## Finding the share of Se replaced by Te that gives ZnSe (zinc blende) a chosen maximum zone-centre vibration frequency

At which share of Se replaced by Te does the maximum zone-centre vibration frequency of ZnSe (zinc blende) reach 183 cm⁻¹, within 2 cm⁻¹? PBEsol calculations in VASP 6.6.1 answer this. Runs are possible at 0, 25, 50, 75 and 100 %, and at no other setting.

We start at 50 % and obtain 196 cm⁻¹. The value is too high. A single run cannot show the direction, so a second run at 100 % follows and gives 184 cm⁻¹. With this run the target 183 cm⁻¹ is met within the tolerance. The search is complete after two runs.